### Selection among crystals that contain aluminium by Young's modulus

The aim is to identify which of 12 crystals that contain aluminium has a Young's modulus of 100 GPa, within 8 GPa. The Young's modulus is calculated for one candidate at a time, using r2SCAN in VASP. Earlier calculations provide the formation energy for every candidate, as summarised in the following table.

| candidate | structure | formation energy (eV/atom) |
|---|---|---|
| BaSrNbAlO6 | F-43m | -3.308 |
| Al4As3P | P-43m | -0.657 |
| InAlSb2 | P3m1 | -0.227 |
| Al2Ru | Fddd | -0.780 |
| NbAl6Mo | Cmmm | -0.397 |
| AlInAsP | Pmm2 | -0.517 |
| Al2GaAg3S6 | P31m | -0.728 |
| Al3SbAs2 | Cmcm | -0.181 |
| NbAl5Ni2 | I4/mmm | -0.570 |
| Al3Ni5 | Cmmm | -0.575 |
| AlGa3SbAs3 | R3m | -0.402 |
| Al4Co2RhRu | I4/mmm | -0.773 |

Among crystals that contain aluminium, a higher formation energy has mostly been found together with a lower Young's modulus in earlier results, and the search is directed accordingly.

Starting with NbAl5Ni2, the result obtained is 241 GPa.

The value lies above the target. The search therefore moves to Al3SbAs2, whose formation energy of -0.181 eV/atom is higher, and obtains 86 GPa.

The straight line through the two latest results reaches the target at a formation energy near -0.216 eV/atom. InAlSb2, whose formation energy of -0.227 eV/atom is the closest among those left, gives 68 GPa.

The outcome for InAlSb2 runs against the rule of thumb, as it moves away from the target. The formation energy is therefore not a complete guide, and further candidates are considered. Since the result falls short of the target, the next candidate should have a lower formation energy. AlInAsP, at -0.517 eV/atom, is selected and yields 99 GPa.

With this result the search is complete after four runs. The crystal matches 100 GPa within the tolerance.